At which biaxial strain in the (010) plane does the density of TaNbO5 (Pmn2_1) reach 6.01 g/cm³, within 0.01 g/cm³? This is answered here by calculations with PET-MAD-S 1.6+D3(BJ) in UPET 0.3.1. Keep in mind that runs exist only for -1.5, -0.75, 0, +0.75 and +1.5 %, so the answer must be one of these settings.

At 0 %, the starting point, the result is 6.08 g/cm³.

The value so far is too high. Since stretching a crystal usually lowers its density, the next setting to try is +0.75 %, which gives 6.01 g/cm³.

Since this lies within the tolerance, the search is finished.